**A crystal with a set defect formation energy, chosen from point defects in crystals that contain silicon**

Among 16 point defects in crystals that contain silicon, the aim is to find a crystal with a defect formation energy of 0.99 eV, within 0.20 eV. The calculations use LDA in CP2K 2026.2 and treat one candidate at a time. For each candidate, the outward shift of the neighbours is already known from earlier calculations and is given below.

```
candidate   crystal structure                                                                                       defect  mean outward shift of neighbours (Å)
Si11Ge3                   R3m                                                  Si vacancy (site 9 of 11), cell of 41 atoms                                 -0.56
Si7Ge3                     C2                                                   Ge vacancy (site 2 of 2), cell of 39 atoms                                 -0.39
Si6Ge7Sn                   R3                                            Sn-on-Si antisite (site 1 of 2), cell of 28 atoms                                  0.16
TiSi2O6                  C222                                                                 Ti vacancy, cell of 35 atoms                                 -0.18
SiGe7                      R3                                                                 Si vacancy, cell of 31 atoms                                 -0.37
Si3Ge4Sn                 P3m1                                                   Si vacancy (site 1 of 3), cell of 31 atoms                                 -0.08
SnGeSiC                  P3m1                                                          Sn-on-Ge antisite, cell of 36 atoms                                  0.10
Si2C                     P3m1                                                    C vacancy (site 2 of 2), cell of 23 atoms                                 -0.09
Si5Ge3SnC3                 Cm                                                   C vacancy (next to 3 Si), cell of 23 atoms                                  0.51
TiSiO4                  F-43m                                                          Si-on-Ti antisite, cell of 24 atoms                                 -0.15
SiGe5                    Imm2                                                  Ge vacancy (next to 4 Ge), cell of 29 atoms                                 -0.32
Si3Ge3N8                 R-3m                                                          Si-on-Ge antisite, cell of 28 atoms                                 -0.06
CoNi3Si8                Pm-3m                                                                 Si vacancy, cell of 23 atoms                                  0.04
SiGe2SnO8                  P2                                                    O vacancy (site 4 of 4), cell of 23 atoms                                 -0.08
Si2Ge                    C2/m  Si vacancy (next to 2 Ge and 2 Si), −3% biaxial strain in the (001) plane, cell of 35 atoms                                 -0.32
CaTiSiO5                 C2/c                                                          Ti-on-Si antisite, cell of 32 atoms                                  0.15
```

Since earlier results for point defects in crystals that contain silicon show that those with a larger outward shift of the neighbours mostly have a lower defect formation energy, the outward shift of the neighbours of each candidate offered a guide to where its defect formation energy would lie.

Starting with the Si vacancy in Si3Ge4Sn, the calculation gives 2.91 eV. With the value too high, a candidate with a larger outward shift of the neighbours follows. The Sn-on-Ge antisite in SnGeSiC, whose outward shift of the neighbours is 0.10 Å, gives 1.03 eV. The crystal therefore meets the condition, and no further candidates need to be checked.